Searching crystals that contain sulfur for a chosen effective electron mass

To find which of 8 crystals that contain sulfur reached an effective electron mass of 0.48 mₑ, within 0.02 mₑ, candidates were calculated singly with PBE+D3(BJ) in GPAW 26.7.0 with local orbitals. Previous calculations supplied the starting point, namely the minimum direct gap of each candidate, listed here.

| candidate | minimum direct gap (eV) |
|---|---|
| Sn5Se7S3 (Cm) | 0.669 |
| Sb2TeSeS (R3m) | 0.485 |
| SnSeS (P2_1/m) | 0.921 |
| GaInS2 (P3m1) | 0.922 |
| Bi2Sb2Te2SeS3 (Pm) | 0.781 |
| Sb2S3 (Pnma) | 1.233 |
| In2SeS (R3m) | 0.548 |
| GaIn3Se2S2 (P3m1) | 0.576 |

Previous calculations on crystals that contain sulfur had shown a tendency for the effective electron mass to be larger when the minimum direct gap was larger. That tendency guided which candidate came next.

The first candidate was GaIn3Se2S2, with an effective electron mass of 0.11 mₑ.

The value was too low, pointing to a larger minimum direct gap. The next candidate, Sb2S3 with 1.233 eV, gave 0.52 mₑ.

That was too high, so the next candidate had a smaller minimum direct gap: GaInS2, with 0.922 eV. It gave 0.16 mₑ.

That was where the search stopped. Both the earlier results and the guiding rule pointed to a minimum direct gap between 0.922 eV and 1.233 eV, but none of the remaining candidates sat in that window. Sb2S3 had come closest, at 0.52 mₑ.